## Finding the strain along [110] under uniaxial stress that gives TiVO4 (P-42_1m) the right density

The question is which strain along [110] under uniaxial stress gives TiVO4 (P-42_1m) a density of 4.368 g/cm³, within a tolerance of 0.008 g/cm³. Each step is a calculation with SevenNet-l3i5, carried out in SevenNet 0.13.0. Because runs can only be performed at -3, -1.5, 0, +1.5 and +3 %, the question comes down to choosing among these settings.

At 0 %, the opening run comes out at 4.291 g/cm³.

It is known that stretching a crystal usually lowers its density. Since the value found so far is too low, the search shifts accordingly to -1.5 %, where the result is 4.331 g/cm³.

Fitting a straight line to the last two points puts the target near -2.9 %. At -3 %, the nearest setting available, the result is 4.371 g/cm³.

This is within the tolerance of the target value, so no further runs are needed.